# Uniaxial strain along x as a handle on the pressure of HfB2 (P6/mmm)

For HfB2 (P6/mmm), the task is to tune the uniaxial strain along x until the pressure is 3.6 GPa to within 0.3 GPa. The calculations were done with PBEsol in the unnamed code. The calculations can only be done at -3, -2.5, -2, -1.5, -1, -0.5, +0.5, +1, +1.5, +2 and +3 %. Any answer has to come from that set.

Starting at +0.5 %, the result is -1.3 GPa.

As the value is too low and stretching a crystal lowers the pressure in it, the search shifts to -1 %. That run gave 2.8 GPa.

Drawing a straight line through the last two results puts the target at roughly -1.29 %. The closest available setting, -1.5 %, gives 4.3 GPa.

The target of 3.6 GPa falls between the results for -1.5 % and -1 %, two neighbouring settings, yet neither one is close enough. -1.5 % comes nearest at 4.3 GPa. Interpolating linearly between them puts the target at roughly -1.27 %.